The question is which of 13 crystals that contain boron has a volume per atom of 10.146 Å³, within 0.500 Å³. I calculate the volume per atom with PBE+D3(BJ) in GPAW 26.7.0, one candidate at a time.

The table below lists the mean atomic mass of each candidate, which is already known.

```
candidate	mean atomic mass (u)
AlB3Sb4 (P-6m2)	68.3
AlB3As4 (Pmm2)	44.9
AlB3P4 (P-6m2)	22.9
AlB3P2N2 (P3m1)	18.7
Al2B2AsPN2 (P-6m2)	26.2
Al3B3As2N4 (P3m1)	26.6
AlB3As4 (P-6m2)	44.9
AlB3PN3 (P3m1)	16.6
NaBH4O4 (P2_1/c)	10.2
AlB5N6 (R32)	13.8
FeB3N4 (P-6m2)	18.0
BPS4 (I222)	28.3
AlB3N4 (P-6m2)	14.4
```

The choice follows a trend from earlier results for crystals that contain boron: a higher mean atomic mass mostly comes with a larger volume per atom.

1. First comes AlB5N6. Its volume per atom is 9.420 Å³.
2. Since the result lies below the target, I pick AlB3PN3, whose mean atomic mass is higher at 16.6 u. It gives 8.248 Å³.
3. AlB3PN3 breaks the rule of thumb and lands further from the target. The mean atomic mass is only part of it. Since the result lies below the target, I pick AlB3P4, whose mean atomic mass is higher at 22.9 u. It gives 17.646 Å³.
4. From the last two results, a straight line gives about 17.9 u for the mean atomic mass. I take FeB3N4 (18.0 u), the nearest candidate left, and get 10.155 Å³.

That is within the tolerance, so this is the crystal the search was for.